### Screening crystals that contain rubidium for a wanted band gap

We are looking for a crystal among 14 crystals that contain rubidium with a band gap of 5.640 eV, give or take 0.200 eV. Each candidate is calculated in turn with TPSS in VASP 6.6.1. These calculations start from structures that had already been relaxed with PBEsol. The mean atomic mass is already known for every candidate, as listed below.

| candidate | mean atomic mass (u) |
|---|---|
| RbLaS2 (R-3m) | 72.1 |
| RbYCdN2 (P-4m2) | 63.0 |
| RbNa2 (P-3m1) | 43.8 |
| RbMnF3 (cubic perovskite) | 39.5 |
| CsRbGa2BrCl5 (Imm2) | 61.5 |
| Rb2SnI6 (Fm-3m) | 116.8 |
| CsRbTl2BrCl5 (Imm2) | 88.4 |
| RbH (rock salt) | 43.2 |
| CsRbSnI6 (I-4m2) | 122.1 |
| CsRbAl2BrCl5 (Imm2) | 52.9 |
| Rb2Na (P-3m1) | 64.6 |
| Rb2BaMgP2O8 (P-3m1) | 37.3 |
| RbKBrF (Pmmm) | 55.9 |
| CsRbIn2BrCl5 (Imm2) | 70.5 |

For crystals that contain rubidium, earlier results suggest that the mean atomic mass and the band gap tend to move in opposite directions: a higher mean atomic mass mostly means a smaller band gap. That guides which candidate to try.

The first candidate is Rb2Na, and its band gap comes out as 0.000 eV. That is too low, so we pick a crystal with a lower mean atomic mass next: RbMnF3, whose mean atomic mass is 39.5 u. It gives 3.161 eV. That is too low. The next candidate, Rb2BaMgP2O8, has a lower mean atomic mass (37.3 u) and gives 5.549 eV. So this crystal matches within the tolerance, and the search stops here.